This section traces a search for the number of layers at which the minimum direct gap of GaSe (R3m) equals 1.6 eV, within 0.1 eV, based on PBE+D3(BJ) calculations performed in GPAW. No settings other than 1, 2, 3 and 4 layers were considered in the runs.

A first calculation at 4 layers gives a value of 1.1 eV. Starting from an end setting, the search obtained a value below the target, so only settings on the opposite side remain under consideration. Of these, 3 layers is taken next and gives 1.3 eV. The value approached the target but did not reach it. Moving on to 2 layers, the result is 1.6 eV. This result, 1.6 eV at 2 layers, is within the tolerance, so 2 layers is the answer.